To locate the biaxial strain in the (001) plane that brings the density of TiNbC2 (P4/mmm) to 5.959 g/cm³ (tolerance 0.020 g/cm³), we carried out a series of SevenNet-l3i5 calculations with SevenNet. Calculations are available only at the following settings: 0, +1.5, +3 and +4.5 %.

The search started at 0 % with a result of 6.276 g/cm³.

Because stretching a crystal usually lowers its density, a value that is too high indicates on which side the target lies. The next run was therefore made at +1.5 % and yielded 6.122 g/cm³.

The straight line through the last two points meets the target at roughly +3.1 %. We therefore ran +3 %, the nearest available setting, and obtained 5.970 g/cm³.

With 5.970 g/cm³ at +3 %, the target of 5.959 g/cm³ is reached after three runs.